### Target density of states at the Fermi level within a set of crystals that contain tantalum

Which of 8 crystals that contain tantalum has a density of states at the Fermi level of 0.295 states/eV per atom, within 0.030 states/eV per atom? We calculate the density of states at the Fermi level for one candidate at a time, with PBE in Quantum ESPRESSO 7.5. Relaxation of the structures was done earlier, with PBEsol.

For guidance, the table gives the mean atomic mass of every candidate, already known.

\begin{tabular}{lrr}
\hline
candidate & structure & mean atomic mass (u) \\
\hline
Mg2TaBiN4 & I-4m2 & 61.8 \\
HfTaNi2 & P4/mmm & 119.2 \\
TiTaAl4Ni2 & Pmm2 & 56.8 \\
HfTaPb2O6 & Fm-3m & 87.0 \\
TaSi2 & Fddd & 79.0 \\
ZrTa & Cmmm & 136.1 \\
TaSi2 & P6/mmm & 79.0 \\
TiTaPb2O6 & Fm-3m & 73.9 \\
\hline
\end{tabular}

In earlier results for crystals that contain tantalum, the density of states at the Fermi level is mostly higher where the mean atomic mass is higher. This is used to pick candidates.

We start with TaSi2 (P6/mmm). Its density of states at the Fermi level comes out as 0.402 states/eV per atom. This is too high, so next is a crystal with a lower mean atomic mass: TiTaPb2O6, with 73.9 u. It gives 0.281 states/eV per atom. This is the crystal that was looked for, and the search ends.